Biaxial strain in the (100) plane as a control parameter for the density of ScPb2SbO6 (P4/mmm)

This protocol describes a search for the biaxial strain in the (100) plane at which the density of ScPb2SbO6 (P4/mmm) equals 8.17 g/cm³ within 0.02 g/cm³. All runs use PBE in the unnamed code. No settings other than 0, +1.2, +2.4 and +3.6 % can be used for a run.

The starting point is +3.6 %, with a result of 7.80 g/cm³. Known from physics: stretching a crystal usually lowers its density. With the current value too low, the search moves to +1.2 % and obtains 8.04 g/cm³.

Drawing a straight line through the last two results, we expect the target near -0.1 %. The closest setting we can use is 0 %. It gives 8.16 g/cm³. The result is within the tolerance, which completes the search. In total we made three runs.